At what biaxial strain in the (110) plane does the minimum direct gap of GeO2 (rutile) come to 0.925 eV, within 0.030 eV? Calculations with PBEsol in GPAW will settle this. For the structures themselves we relied on a previous relaxation with PBE. We should keep in mind that runs can only be made at the following settings: 0, +0.75, +1.5 and +2.25 %.

The first calculation is done at 0 %. It gives 1.125 eV. With the first run at one end of the range and its value too high, there is only one direction left to search. +0.75 % comes next and yields 0.943 eV. The result is close enough to the target of 0.925 eV, and no further runs are needed.